Finding a wanted band gap on the k-point mesh among crystals of space group C222

Among 11 crystals of space group C222, one with a band gap on the k-point mesh of 1.70 eV is sought. The tolerance is 0.07 eV. Candidates are calculated one after the other with PBE+U in VASP. Gaps under 0.1 eV are given as zero. Earlier calculations give the formation energy of each candidate. The table lists them.

| candidate | formation energy (eV/atom) |
|---|---|
| GdY3V4O16 | -3.202 |
| MnZn3Cr8O16 | -2.285 |
| CrTlSi2O6 | -2.384 |
| Mn3ZnCr8O16 | -2.315 |
| Mg3Fe9O16 | -2.001 |
| Mg2ZnFe9O16 | -1.911 |
| Rb4MgFe3F12 | -2.977 |
| LiNiGe2O6 | -1.790 |
| Mn7Cr4CoO16 | -2.132 |
| Zn3CrFe8O16 | -1.740 |
| LiMnGe2O6 | -2.069 |

The candidates are crystals of space group C222. For such crystals of space group C222, earlier results link a higher formation energy with a smaller band gap on the k-point mesh in most cases. The choice relies on this link.

1. GdY3V4O16 is calculated first. Its band gap on the k-point mesh is 2.98 eV.
2. That is too high. The next candidate has a higher formation energy. It is Mn3ZnCr8O16, with a formation energy of -2.315 eV/atom. It gives 2.74 eV.
3. The result is too high. Next comes LiNiGe2O6, with a higher formation energy of -1.790 eV/atom. Its value is 1.71 eV.

Result for LiNiGe2O6: 1.71 eV. It meets the target. The search needed three runs.